Using PBE in CP2K, the effective electron mass is calculated for candidates from 13 crystals of space group Imm2 in turn until one lies within 0.04 mₑ of 0.42 mₑ.

For each candidate, the minimum direct gap from earlier calculations is given below.

```
candidate    minimum direct gap (eV)
Si3Ge2O10                      4.318
Ge3Sn3N8                       0.295
Si2N2O                         4.665
BaCaHf2O6                      4.174
Al2Ga3As3P2                    1.174
LaYAl2O6                       4.173
YAlGaN3                        1.361
MgPb2SeS2                      1.154
YNbO4                          3.879
AlGa2P2N                       0.356
YAl3InN5                       1.455
LuScInN3                       1.549
TiAl2PbO6                      1.657
```

Among crystals of space group Imm2, a larger minimum direct gap has mostly gone with a larger effective electron mass in earlier results. The choice of candidates follows this trend. For the first candidate, TiAl2PbO6, the effective electron mass comes out as 2.40 mₑ. The result is too high, so the next candidate has a smaller minimum direct gap: AlGa2P2N, at 0.356 eV. It gives 0.10 mₑ. Since the value is below the target, a crystal with a larger minimum direct gap is chosen next. This is Al2Ga3As3P2 (1.174 eV), which gives 0.08 mₑ. The result for Al2Ga3As3P2 moved away from the target, against the rule of thumb, so minimum direct gap alone does not decide the outcome. The search continues. To bring the value up, LuScInN3 is calculated next, with a larger minimum direct gap of 1.549 eV. It yields 0.38 mₑ. This crystal meets the target, which ends the search.